### Looking through crystals of space group I4/mmm that contain fluorine for the required Young's modulus

I have 13 crystals of space group I4/mmm that contain fluorine to choose from, and I want one with a Young's modulus of 22.1 GPa within 2.0 GPa. I compute the Young's modulus for one candidate at a time, with PET-MAD-S 1.6 in UPET. Here are the known values of the mean nearest-neighbour distance for the candidates, taken from earlier calculations.

| candidate | mean nearest-neighbour distance (Å) |
|---|---|
| Ca3Br4F2 | 2.509 |
| Zn3Br4F2 | 2.233 |
| LuYCl2F4 | 2.245 |
| Bi2Cl5F | 2.540 |
| Na2MgF4 | 2.009 |
| Na2Li3F5 | 1.999 |
| Cd3Br4F2 | 2.422 |
| K2MgCl2F2 | 2.245 |
| Zn2CdBr4F2 | 2.328 |
| Rb2MgF4 | 2.245 |
| K2Na3F5 | 2.316 |
| Rb2AgPdF6 | 2.280 |
| K2MgF4 | 2.169 |

Earlier results for crystals of space group I4/mmm that contain fluorine show that those with a larger mean nearest-neighbour distance mostly have a lower Young's modulus, and I used this to guide my choice.

I started with Zn3Br4F2. Its Young's modulus comes out as 38.6 GPa.

Since the result is too high, I moved to Zn2CdBr4F2, whose mean nearest-neighbour distance is larger at 2.328 Å. The result is 41.3 GPa.

Against the rule of thumb, Zn2CdBr4F2 took the result further from the target. The mean nearest-neighbour distance is clearly not the only factor, and the search goes on. Since the result is too high, I moved to Ca3Br4F2, whose mean nearest-neighbour distance is larger at 2.509 Å. The result is 20.8 GPa.

This crystal is the one that matches the target of 22.1 GPa, so the search is complete.